Searching crystals that contain magnesium for a crystal with a target band gap

This search looks through 10 crystals that contain magnesium for a band gap of 1.44 eV, within 0.10 eV. I ran PBE+D3 calculations in CP2K for one candidate after another. I took the structures from an earlier relaxation at the r2SCAN level.

I list the candidates with their mean atomic mass, which was available before the search.

\begin{tabular}{lr}
\hline
candidate & mean atomic mass (u) \\
\hline
Mg6Zn5In (Imm2) & 48.96 \\
Mg3SeS2 (R3) & 36.00 \\
MgGeO3 (R32) & 28.99 \\
BaCaMg4P4 (P2/m) & 39.85 \\
MgIn (Amm2) & 69.56 \\
Mg3BiAs2P (P-6m2) & 66.10 \\
Mg3Zn2CdO6 (P31m) & 34.34 \\
Mg3ZnIn2 (Amm2) & 61.32 \\
Mg2ZnCdO4 (Pm) & 36.30 \\
MgGa2As2 (Cmmm) & 62.72 \\
\hline
\end{tabular}

Earlier results for crystals that contain magnesium show that those with a higher mean atomic mass mostly have a smaller band gap. I use this to guide the choice.

1. I started with MgGa2As2 and obtained 0.00 eV.
2. The result is below the target. Next came Mg6Zn5In, with a lower mean atomic mass of 48.96 u, which gave 0.00 eV.
3. To bring the value up, I picked MgGeO3, with a lower mean atomic mass (28.99 u), and got 3.01 eV.
4. A straight line through the last two results puts the target at a mean atomic mass of about 39.41 u. Of the remaining candidates, BaCaMg4P4 comes nearest (39.85 u), and it gave 1.45 eV.

This is the crystal the search was meant to find, and no further candidates need checking.